### Density as the selection criterion among crystals of two elements

Among 10 crystals of two elements, one with a density of 5.438 g/cm³, within 0.500 g/cm³, was sought. Candidates were calculated one after another with r2SCAN in GPAW.

Known values of the mean atomic mass for the candidates were as follows.

```
candidate    structure  mean atomic mass (u)
Li2Ga         P6_3/mmc                    28
InW3             Fm-3m                   167
YNi               Pnma                    74
CaF2            Pmc2_1                    26
PbS        zinc blende                   120
GaPt         CsCl type                   132
Ge3P4           P6_3/m                    49
KN3               R-3m                    20
LuAu         CsCl type                   186
Si7C             P-43m                    26
```

Earlier results for crystals of two elements showed that those with a higher mean atomic mass mostly had a higher density. This trend guided the choice of candidates.

1. The first candidate was GaPt, with a calculated density of 14.791 g/cm³.
2. The result lay above the target. The next candidate, Li2Ga, had a lower mean atomic mass (28 u) and gave 2.873 g/cm³.
3. A straight line through the last two results put the target at a mean atomic mass of about 50 u. Of the remaining candidates, Ge3P4 came nearest (49 u) and gave 3.419 g/cm³.
4. Linear estimate of the mean atomic mass at the target: about 127 u. Nearest remaining candidate: PbS (120 u). Result: 5.538 g/cm³.

The match was found here, after four runs.